### Determination of the share of Sn replaced by Pb that sets the mean nearest-neighbour distance of Sn3O4 (P2_1/c)

Target: a mean nearest-neighbour distance of 2.1801 Å for Sn3O4 (P2_1/c), within 0.0060 Å. Variable: share of Sn replaced by Pb. Method: r2SCAN+rVV10 in VASP 6.6.1. For this search, runs are limited to 0, 16.7, 66.7, 83.3 and 100 %.

A first calculation at 83.3 % gives 2.1325 Å. Since the value is too low and its dependence on the setting is not yet known, a second run is made at 100 %. It gives 2.1840 Å. The value is within the tolerance. The search ends.